Screening crystals with the fluorite structure by transverse speed of sound

Among 8 crystals with the fluorite structure, one with a transverse speed of sound of 2.5 km/s is sought. The tolerance is 0.1 km/s. Candidates are calculated one after the other with PET-OMat-S in UPET.

Each candidate's mean atomic mass is given in the following table.

```
candidate,mean atomic mass (u)
NiGe2,68
NiAs2,70
VH2,18
LaH2,47
FeSi2,37
RuGe2,82
TiAl2,34
LuH2,59
```

The candidates are crystals with the fluorite structure. For such crystals with the fluorite structure, earlier results link a higher mean atomic mass with a lower transverse speed of sound in most cases. The choice relies on this link. VH2 is calculated first. Its transverse speed of sound is 4.0 km/s. This lies above the target. The search moves to a higher mean atomic mass. The candidate is LuH2 (59 u), and it gives 2.5 km/s. This is the crystal sought. The search is complete.